## Finding the biaxial strain in the (001) plane that sets the minimum direct gap of Sc3InN4 (Pmm2)

This search looks for the biaxial strain in the (001) plane at which the minimum direct gap of Sc3InN4 (Pmm2) comes to 1.35 eV, within 0.01 eV. Each run uses PBE in the unnamed plane-wave code. Only the values 0, +1, +2 and +3 % can be sampled in the calculations.

The search begins at +3 %, which gives 1.30 eV. Run one used the outermost setting, and the value came out too low. The remaining settings are all on one side. The search moved to +2 %. This run gave 1.35 eV. This meets the target of 1.35 eV within the tolerance. The search ends.